Share of Br replaced by I as a control on the formation energy of CsAuBr3 (I4/mmm)

We want the formation energy of CsAuBr3 (I4/mmm) at -0.993 eV/atom, within 0.007 eV/atom. Calculations with PBE in GPAW tell us which share of Br replaced by I achieves this. We restrict the search to 0, 33.3, 50, 83.3 and 100 %, since these are the only settings at which a run is possible.

The first run, at 33.3 %, gives -0.951 eV/atom. The value lies above the target. A single run gives no direction, so we add a second run at 83.3 %, which gives -0.876 eV/atom. A linear estimate from the last two runs points to about 5 %. We run at 0 %, the closest setting we have, and get -0.996 eV/atom. With this value inside the tolerance, the search is complete after three runs.